**Screening of crystals that contain ruthenium for a target density**

Sought: a crystal, out of 12 crystals that contain ruthenium, whose density is within 0.20 g/cm³ of 5.80 g/cm³. Method: SevenNet-0. Program: SevenNet. One candidate per run.

The following table gives the mean atomic mass, known beforehand, for every candidate.

| candidate | mean atomic mass (u) |
|---|---|
| Ba2TiRuO6 (P4/mmm) | 51.96 |
| Ba2ZrRuO6 (P4/mmm) | 56.29 |
| Hg3Ru9BC2 (P-3m1) | 103.08 |
| CoPtRu2Si8 (R-3m) | 56.74 |
| Ru2SiGe (P2_1) | 75.71 |
| Ir3Ru (Imm2) | 169.43 |
| Co2NiRuSi8 (C2/m) | 41.86 |
| Co3Cu5Ru2 (P-6m2) | 69.67 |
| Mn6PdRuN2 (P4/mmm) | 56.51 |
| Ba2RuPbO6 (P4/mmm) | 67.89 |
| TiTa2Nb2Ru5 (P4/mmm) | 110.09 |
| ZrRuO4 (I4_1md) | 42.72 |

Earlier results for crystals that contain ruthenium show that those with a higher mean atomic mass mostly have a higher density. This guides the choice of candidates.

First, Ru2SiGe is calculated, giving 8.94 g/cm³.

This is too high, so a crystal with a lower mean atomic mass is next: Co2NiRuSi8, with a mean atomic mass of 41.86 u. It gives 5.13 g/cm³.

The straight line through the two latest results reaches the target near a mean atomic mass of 47.81 u. The nearest candidate left is Ba2TiRuO6, at 51.96 u, which gives 6.51 g/cm³.

Linear estimate from the last two points: target at a mean atomic mass of about 46.76 u. Closest remaining candidate: ZrRuO4, at 42.72 u. Result: 5.85 g/cm³.

With a deviation from 5.80 g/cm³ inside the tolerance, this crystal is the one sought.